## Selecting among single layers that contain iodine by band gap

Among 12 single layers that contain iodine, we want the one whose band gap lies within 0.09 eV of 2.58 eV. We calculate the band gap for one candidate at a time with rev-vdW-DF2, using VASP. From earlier calculations, the mean nearest-neighbour distance of each candidate is already known:

```json
[
  {"candidate": "La2GeI2", "mean nearest-neighbour distance (Å)": 3.161},
  {"candidate": "GeSnPI", "mean nearest-neighbour distance (Å)": 2.648},
  {"candidate": "CoI2", "mean nearest-neighbour distance (Å)": 2.648},
  {"candidate": "CdI2", "mean nearest-neighbour distance (Å)": 3.011},
  {"candidate": "NiI2", "mean nearest-neighbour distance (Å)": 2.721},
  {"candidate": "CrPI", "mean nearest-neighbour distance (Å)": 2.505},
  {"candidate": "Tl2ICl", "mean nearest-neighbour distance (Å)": 3.117},
  {"candidate": "PbI2", "mean nearest-neighbour distance (Å)": 3.249},
  {"candidate": "GeI2", "mean nearest-neighbour distance (Å)": 3.018},
  {"candidate": "MnBi2P2I2", "mean nearest-neighbour distance (Å)": 2.887},
  {"candidate": "MgZnI4", "mean nearest-neighbour distance (Å)": 2.879},
  {"candidate": "FeCuI4", "mean nearest-neighbour distance (Å)": 2.729}
]
```

We rely on a trend seen earlier for single layers that contain iodine: where the mean nearest-neighbour distance is larger, the band gap is mostly larger as well. This helps decide which candidate comes next.

1. The calculation for MnBi2P2I2, our first candidate, returns 0.00 eV.
2. That is below the target, so the next candidate should have a larger mean nearest-neighbour distance: PbI2, whose mean nearest-neighbour distance is 3.249 Å. It gives 2.53 eV.

This is close enough to the target, and the search among the candidates ends here after two runs.